**Selecting by ionisation energy from a set of films that contain oxygen**

Problem: among 12 films that contain oxygen, find one with an ionisation energy within 0.1 eV of 6.7 eV. Method: r2SCAN, in VASP, calculating one candidate after another. For each candidate, the mean nearest-neighbour distance is available from earlier calculations, as listed here.

| candidate | crystal structure | film | mean nearest-neighbour distance (Å) |
|---|---|---|---|
| HfGeO4(10-10) | P6_3mc | 5.2 Å | 1.767 |
| TaAlO4(110) | I4_1md | 4.6 Å | 1.835 |
| Cu2O(111) | Pn-3m | 9.7 Å | 1.839 |
| ScInO3(11-20) | R3c | 5.4 Å | 2.038 |
| Ga2O3(100) | C2/m | 11.9 Å | 1.868 |
| V2Zn2O7(110) | C2/m | 10.1 Å | 1.770 |
| BaTeO3(001) | P2_1/m | 20.3 Å | 2.047 |
| CaWO4(101) | I4_1/a | 14.2 Å | 1.892 |
| HfO2(100) | I4_1/amd | 6.0 Å | 1.976 |
| Y2HfO5(001) | Cmcm | 5.4 Å | 2.066 |
| HfNbNO3(100) | P2_1 | 5.0 Å | 1.947 |
| CdO(001) | rock salt | 21.2 Å | 2.359 |

Among films that contain oxygen, a larger mean nearest-neighbour distance mostly goes with a lower ionisation energy, according to earlier results. This helps us choose the next candidate.

A calculation for Ga2O3(100) comes first and yields 7.3 eV. The result is above the target. The next candidate should have a larger mean nearest-neighbour distance, so we take HfNbNO3(100) (1.947 Å) and obtain 7.2 eV. A straight line through the last two results puts the target at a mean nearest-neighbour distance of about 2.342 Å. Of the remaining crystals, CdO(001) comes nearest (2.359 Å), and it gives 5.0 eV. Drawing a straight line through the last two points, we expect the target near a mean nearest-neighbour distance of 2.041 Å. The closest remaining candidate is ScInO3(11-20), at 2.038 Å, which yields 6.7 eV. That matches the target of 6.7 eV, and the search is complete.